Which of 15 crystals of space group P-3m1 has a maximum zone-centre phonon frequency without LO shift of 3707.27 cm⁻¹, within 60.00 cm⁻¹? The maximum zone-centre phonon frequency without LO shift is calculated for one candidate at a time with MACE-MPA-0+D3(BJ) in MACE. For all candidates, the mean atomic mass is known beforehand:

| candidate | mean atomic mass (u) |
|---|---|
| Gd2O3 | 72.5 |
| GaInCu2O4 | 47.0 |
| K3TaSb2O9 | 45.7 |
| Cd3H4O5 | 35.1 |
| Mg2In2Te2S3 | 70.0 |
| LaYAl2O6 | 37.8 |
| ZrTi2S6 | 42.1 |
| SrCa2Te3 | 91.8 |
| BaHfP2O8 | 42.1 |
| LaIn2AsO6 | 53.9 |
| BaSr2Zr3O9 | 48.7 |
| Al2CdSnO6 | 38.1 |
| AlGaCu2O4 | 36.0 |
| HfSb2H2O6 | 47.3 |
| LaLuO3 | 72.4 |

Trend from earlier results, limited to crystals of space group P-3m1: higher mean atomic mass, mostly lower maximum zone-centre phonon frequency without LO shift. Candidates are picked accordingly. Starting with AlGaCu2O4 gives a maximum zone-centre phonon frequency without LO shift of 747.94 cm⁻¹. To bring the value up, Cd3H4O5 is taken next, with a lower mean atomic mass of 35.1 u. It gives 3727.25 cm⁻¹. This crystal meets the criterion, so no further candidates are checked.